Finding the pressure that gives SiGeO4 (P321) the wanted lattice parameter c

The question here is what pressure brings the lattice parameter c of SiGeO4 (P321) to 8.859 Å, to within 0.005 Å. Calculations with r2SCAN in VASP 6.6.1 answer it. Calculations were possible at 0, 3, 6 and 9 GPa, and at no other settings.

The first calculation, at 0 GPa, gives 8.888 Å. The value so far is too high. Since pressure usually shortens the lattice parameters, the next run goes to 3 GPa, which gives 8.860 Å. This one is inside the tolerance, and the search ends with two runs.